We search 11 crystals of the Cu3Au type that contain nickel for one with a density of 8.841 g/cm³, within 0.300 g/cm³. One candidate at a time is calculated with r2SCAN in VASP.

Below, the candidates are listed together with their mean atomic mass, which is known beforehand.

\begin{tabular}{lr}
\hline
candidate & mean atomic mass (u) \\
\hline
FeNi3 & 58.0 \\
Ni3Ge & 62.2 \\
Mg3Ni & 32.9 \\
Ni3Ru & 69.3 \\
Zn3Ni & 63.7 \\
Ni3Pb & 95.8 \\
Ni3Sn & 73.7 \\
CoNi3 & 58.8 \\
NiTc3 & 87.4 \\
Be3Ni & 21.4 \\
Ni3Si & 51.0 \\
\hline
\end{tabular}

Earlier results for crystals of the Cu3Au type that contain nickel show that those with a higher mean atomic mass mostly have a higher density. This rule guides the choice of the next candidate. We start with Ni3Ge, which gives 9.338 g/cm³. This is too high, so the next candidate should have a lower mean atomic mass. We take CoNi3, whose mean atomic mass is 58.8 u. It gives 9.219 g/cm³. To lower the result, we choose a lower mean atomic mass. The candidate FeNi3 (58.0 u) gives 8.882 g/cm³. The value is within the tolerance. This crystal is therefore the one sought, and the search ends after three runs.